Matching a target density across crystals that contain phosphorus

This search asks which of 14 crystals that contain phosphorus has a density of 2.3 g/cm³, within 0.2 g/cm³. We calculate the density with MACE-MPA-0 in MACE, one candidate at a time.

The table below lists the mean atomic mass of each candidate, which is already known.

| candidate | mean atomic mass (u) |
|---|---|
| Si2GeP4 (P2_1/m) | 36.10 |
| ZnSnAsP (R3m) | 72.50 |
| Ni2P (P-62m) | 49.45 |
| Al2Ga2P3N (Cm) | 37.54 |
| Sr3PN (Pm-3m) | 61.57 |
| LiP5 (Pna2_1) | 26.97 |
| Al2Ga2Sb3P (Amm2) | 73.71 |
| Al2Ga4AsP5 (P1) | 46.89 |
| B3P2N (Imm2) | 18.06 |
| Zn3AsP (Cmme) | 60.41 |
| NiMoP2 (P-3m1) | 54.15 |
| Ag5PS4ICl (Pm) | 71.74 |
| Nb2AsP (Cc) | 72.93 |
| Ga4Sb2AsP (Ama2) | 78.54 |

For crystals that contain phosphorus, earlier results link a higher mean atomic mass to a higher density in most cases, and the choice of the next candidate follows this trend.

1. First, we calculate Si2GeP4 and obtain 2.7 g/cm³.
2. That is too high, so the next candidate has a lower mean atomic mass: LiP5, at 26.97 u. It gives 2.4 g/cm³.

With this result inside the tolerance, the search is complete.